Which of 15 crystals that contain tin has a mean nearest-neighbour distance of 1.74 Å, to within 0.04 Å? To answer this, candidates are calculated one after another with PBE, using the unnamed code. The known values of mean atomic mass for the candidates are collected in the table below.

| candidate | structure | mean atomic mass (u) |
|---|---|---|
| ZrSnS4 | Imma | 56.4 |
| SnC7 | P-43m | 25.3 |
| MgSnO2 | Imma | 43.8 |
| Si4Ge3Sn | P3m1 | 56.1 |
| Mg2ZrSnS6 | R3 | 45.1 |
| Ba4HgSnS6 | P-3m1 | 88.4 |
| GeSn2C | P-4m2 | 80.5 |
| Sr3Sn2O7 | I4/mmm | 51.0 |
| GeSn3O8 | C2/m | 46.4 |
| SiGeSn3C3 | R3m | 61.6 |
| Sn3Sb4 | P6_3/m | 120.5 |
| HfSn3O8 | C2/m | 55.2 |
| IrSn4 | Ccce | 133.4 |
| Sn3N4 | P6_3/m | 58.9 |
| Cu5Sn3 | P-6m2 | 84.2 |

Among crystals that contain tin, earlier results indicate that a higher mean atomic mass mostly goes with a larger mean nearest-neighbour distance. The selection of candidates is guided accordingly. The first candidate is GeSn3O8, whose mean nearest-neighbour distance comes out as 1.99 Å. Because the result is too high, a candidate with a lower mean atomic mass followed, namely SnC7 with 25.3 u. The calculated value is 1.72 Å. This identifies the crystal sought, and no further candidates need to be examined.